Here we search 14 crystals that contain oxygen for a Debye temperature of 549.1 K, allowing 10.0 K either way. Every calculation is a SevenNet-l3i5 run in SevenNet, made for one candidate before moving on.

From earlier calculations, the volume per atom of each candidate is already known, as listed below.

```
candidate           volume per atom (Å³)
LaInAu2O4 (C2/m)                    17.7
Hf3TiO8 (Immm)                      12.2
LaTa2CuO7 (I-4m2)                   13.6
Mg2Zn4CdSnO8 (P1)                   13.6
CaSnBi2O6 (R-3)                     15.6
Al4GaBi3O12 (R3)                    10.9
LuTaSi2O8 (I-4m2)                   11.0
RbCOF3 (P2_1/c)                     16.7
Mg2MnZnO4 (P4mm)                    10.2
Sc2NbCoO6 (C2/m)                    12.5
HfSnPb4Sb2O13 (Cm)                  14.8
W2SiGeO8 (I-4)                      10.3
MgZnCd2O4 (Amm2)                    14.5
HfTi2NbO8 (Cm)                      13.4
```

Among crystals that contain oxygen, a larger volume per atom has mostly gone with a lower Debye temperature in earlier results, and this guides which candidate to try.

The first candidate is LaTa2CuO7, whose Debye temperature comes out at 374.0 K.

That is too low, so we turn to a crystal with a smaller volume per atom: W2SiGeO8, whose volume per atom is 10.3 Å³. It gives 448.5 K.

The result is below the target. The next candidate should have a smaller volume per atom, and Mg2MnZnO4, at 10.2 Å³, gives 569.0 K.

Taking the results so far together with the rule that has guided the search, the crystal we are looking for should have a volume per atom between 10.2 Å³ and 10.3 Å³. None of the candidates not yet tried falls within that range, so the search ends here. The closest result was that of Mg2MnZnO4, at 569.0 K.